## A target electron affinity among sheets that contain sulfur

Which of 14 sheets that contain sulfur has an electron affinity of 3.3 eV, within 0.1 eV, is determined by calculating the electron affinity for one candidate at a time with HSE06 in VASP 6.6.1. The calculations were performed on structures relaxed in advance with r2SCAN. The table below lists the band gap of each candidate, taken from earlier calculations.

```
candidate    band gap (eV)
Pt2SnSe4S2            2.45
HfTiS4                1.33
Zr2Se3S               1.41
SnS2                  2.49
ZrTiSn2S8             1.04
Mo2TeSe2S             1.87
CrAsS4                1.65
PtS2                  2.67
HfPtS4                1.69
Ga2SeS                3.09
WMoTe3S               1.44
Hf3TiS8               1.68
Hf2SeS3               1.82
Pt3Te2Se2S2           1.29
```

For sheets that contain sulfur, earlier results indicate that the electron affinity is mostly smaller where the band gap is larger. Candidates are chosen accordingly.

For PtS2, the first candidate, an electron affinity of 4.4 eV is obtained.

With the result too high, Ga2SeS is calculated next, as its band gap of 3.09 eV is larger. The value obtained is 3.4 eV.

The crystal sought is thereby found, and no further candidates are examined.